### Search of crystals of four elements for a given mean nearest-neighbour distance

Search across 15 crystals of four elements. Target mean nearest-neighbour distance: 2.1123 Å ± 0.0400 Å. Each candidate is run with SevenNet-l3i5 in SevenNet 0.13.0. The table lists the known mean atomic mass of each candidate.

| candidate | structure | mean atomic mass (u) |
|---|---|---|
| LaMg2PO2 | I4/mmm | 42 |
| Sr2CaHf3O9 | P4/mmm | 60 |
| AlAuHgO4 | R3m | 70 |
| Y2Sc2GaN5 | R3m | 41 |
| V2Fe2BiAs | P-4m2 | 83 |
| InCuC2O6 | R-3 | 30 |
| Hf2SiSnO8 | Immm | 53 |
| Sr2ZrHfO6 | P4/mmm | 54 |
| KIn2AgSe4 | I-4 | 87 |
| Zr3Al3Ag2Pd | P-62m | 75 |
| Sn4TeSe2S | P4/mmm | 99 |
| Na7LiB4O10 | P1 | 17 |
| La3TiAl2O9 | P4/mmm | 44 |
| Sr2CoWO6 | I4/m | 51 |
| Sc2RuBiO6 | R3 | 50 |

Guide for the selection: in earlier results for crystals of four elements, mean atomic masses and mean nearest-neighbour distances mostly rise together.

1. Starting point Sr2ZrHfO6, result 2.2478 Å.
2. The result is above target, so La3TiAl2O9, with a lower mean atomic mass of 44 u, is next. It gives 2.0670 Å.
3. A straight line through the last two results puts the target at a mean atomic mass of about 47 u. Closest remaining: Sc2RuBiO6 (50 u), giving 2.0902 Å.

Match found after three runs: this is the crystal that was sought.